Among 14 crystals of space group P3m1, we look for an effective hole mass of 0.681 mₑ. A deviation of up to 0.030 mₑ is accepted. Candidates are calculated one by one with PBEsol, using VASP.

Earlier calculations give the band gap of each candidate:

| candidate | band gap (eV) |
|---|---|
| ZnCd3TeSe3 | 0.480 |
| Ga4As3P | 0.633 |
| Al5In3As8 | 0.559 |
| MgCd3TeSe3 | 0.600 |
| ScBi3O6 | 1.456 |
| Al4GaInP6 | 1.047 |
| Zn2BeSe2S | 1.877 |
| ZnCd3Se4 | 0.553 |
| Sc4AlBN6 | 1.609 |
| Mg3Cd3Se5S | 1.234 |
| Ca8MgCdSe10 | 1.230 |
| MgZn2HgS4 | 0.966 |
| CsRb3CuIrC4 | 0.750 |
| ZrHfSnPb3O9 | 2.977 |

For crystals of space group P3m1, a larger band gap mostly means a larger effective hole mass. We use this to choose the next candidate. We start with MgZn2HgS4. The result is 0.410 mₑ. This is too low. So the next crystal should have a larger band gap. We take Ca8MgCdSe10, with band gap 1.230 eV. It gives 0.348 mₑ. This is further from the target, not closer. So band gap does not explain everything. The search continues after Ca8MgCdSe10. Since the result is too low, we choose a crystal with a larger band gap. This is ScBi3O6, at 1.456 eV. Its result is 0.681 mₑ. This is the crystal we wanted. It took three runs.